The task is to find the strain along [001] under uniaxial stress at which K2TaNbO6 (Pm) has a density of 5.700 g/cm³. A deviation of 0.007 g/cm³ is allowed. Each run uses PBEsol in Quantum ESPRESSO. The calculations can be done only at 0, +1.5, +3 and +4.5 %.

At +1.5 %, the first run gives 5.806 g/cm³. Our value is too high. It is known that stretching a crystal usually lowers its density. This points to +3 % as the next setting. With +3 %, the value is 5.755 g/cm³.

The last two runs give a linear estimate of about +4.6 %. The nearest available setting is +4.5 %. There we get 5.703 g/cm³. The tolerance is met. The search took three runs in total.